The mean nearest-neighbour distance of AlInP2 (R3m) depends on the thickness of a film with (11-20) faces. We look for the setting that gives 2.3595 Å, within 0.0010 Å. Each run uses MACE-MPA-0+D3(BJ) in MACE. Our data set gives results at 4, 6.1, 8.1 and 10.1 Å only.

Run one uses 6.1 Å and yields 2.3800 Å. The result lies too high. A single run cannot show the trend. We test 8.1 Å and get 2.3859 Å. The step makes things worse. We reverse and try 4 Å. This gives 2.3596 Å. That is close enough to 2.3595 Å, and we stop here after three runs.